Reaching a target density in SiGe (P6_3mc) by varying the biaxial strain in the (10-10) plane

Which biaxial strain in the (10-10) plane gives SiGe (P6_3mc) a density of 3.90 g/cm³, within 0.01 g/cm³? We find out by calculation with Tersoff in LAMMPS 22 Jul 2025. Runs are available only at -0.5, 0, +0.5 and +1 %.

The starting point is 0 %. There the value is 3.93 g/cm³. At this point the value is too high. A known fact helps here: stretching a crystal usually lowers its density. It points the search toward +0.5 %. The value for +0.5 % is 3.90 g/cm³. This falls within the tolerance. No further runs are needed.